### Which of the crystals of the CsCl type has the wanted lattice parameter a

Our search covers 12 crystals of the CsCl type. The target is a lattice parameter a of 4.099 Å with a tolerance of 0.060 Å. Each step is one calculation with PW91 in GPAW 26.7.0.

We start from what is known. The following table lists the mean atomic mass of each candidate.

<table>
<tr><th>candidate</th><th>mean atomic mass (u)</th></tr>
<tr><td>HfCo</td><td>118.71</td></tr>
<tr><td>CsH</td><td>66.96</td></tr>
<tr><td>SrTl</td><td>146.00</td></tr>
<tr><td>CsI</td><td>129.91</td></tr>
<tr><td>ZrSi</td><td>59.65</td></tr>
<tr><td>MgAg</td><td>66.09</td></tr>
<tr><td>RbI</td><td>106.18</td></tr>
<tr><td>TlI</td><td>165.64</td></tr>
<tr><td>KI</td><td>83.00</td></tr>
<tr><td>AlCo</td><td>42.96</td></tr>
<tr><td>MnZn</td><td>60.16</td></tr>
<tr><td>RuSi</td><td>64.58</td></tr>
</table>

In earlier results for crystals of the CsCl type, crystals with a higher mean atomic mass mostly show a larger lattice parameter a. The choice of candidate follows this trend.

1. We start the search with TlI and obtain 4.262 Å.
2. The value is above the target. We therefore choose SrTl, which has a lower mean atomic mass of 146.00 u, and obtain 4.102 Å.

That is close enough to 4.099 Å, and the search ends with this crystal.